Adjustment of strain along [001] under uniaxial stress to set the transverse strain of W2MoO9 (Cmmm)

For W2MoO9 (Cmmm), the strain along [001] under uniaxial stress is adjusted until the calculated transverse strain lies within 0.01 % of -0.11 %. All runs use PBE in VASP. The set of permitted settings is restricted to -1.6, -0.8, +0.8 and +1.6 %.

The first run, at -0.8 %, gives 0.06 %. It is known that a crystal that is stretched in one direction usually shrinks across it. With the present value too high, the next run uses +0.8 % and gives -0.06 %. From the last two runs a linear estimate gives about +1.47 %, so the next run is at +1.6 %, the nearest setting to it. It returns -0.11 %. The deviation from -0.11 % is within the tolerance. The search is complete after three runs.